### Locating a wanted effective hole mass among crystals of four elements

Among 12 crystals of four elements, the aim is to find a crystal with an effective hole mass of 0.480 mₑ, within 0.070 mₑ. The calculations use PBE in CP2K and treat one candidate at a time. The calculations start from structures that had been relaxed beforehand with PBEsol. Earlier calculations provide the band gap for every candidate, as listed in the table.

```
candidate   structure  band gap (eV)
NaTiCuN2        P-4m2          1.157
MnCdTeSe          R3m          0.572
Na2MoSnO6         R-3          2.297
NaLaHf2O6       I-42m          4.127
BaHfGa2O6       I-42m          2.703
ZrTiPb2O6        I4/m          2.054
Y2ScGaN4         R-3m          0.584
YScGaN3            Cm          0.803
Al4InAs3P2        R3m          0.838
GaTlTeSe       P4/mbm          0.423
BaHfAl2O6      P4/mmm          2.122
ZrHf2Si3N8         P1          2.701
```

Earlier results for crystals of four elements show that those with a larger band gap mostly have a larger effective hole mass. This guides the choice of the next candidate.

The search starts with BaHfAl2O6, which gives an effective hole mass of 1.914 mₑ.

This is too high, so a crystal with a smaller band gap is next: GaTlTeSe, whose band gap is 0.423 eV. It gives 0.436 mₑ.

This result, 0.436 mₑ for GaTlTeSe, lies within the tolerance, and the search ends after two runs.